The task is to bring the density of CdHg3Te4 (P-43m) to 5.680 g/cm³, within 0.090 g/cm³, by changing the share of Hg replaced by Zn. Each run is a Stillinger-Weber calculation in LAMMPS 22 Jul 2025. Only a fixed set of settings can be used. These are 0, 33.3, 66.7 and 100 %.

The first setting is 33.3 %. It gives 6.984 g/cm³. This is too high. One run does not show which way to go, so we try 0 %. It gives 7.527 g/cm³. The last step went the wrong way. So we go to the other side, to 66.7 %. It gives 6.391 g/cm³. The last step went the right way, but not far enough. So we go on to 100 %. It gives 5.726 g/cm³. This is close enough to 5.680 g/cm³. The search ends after four runs.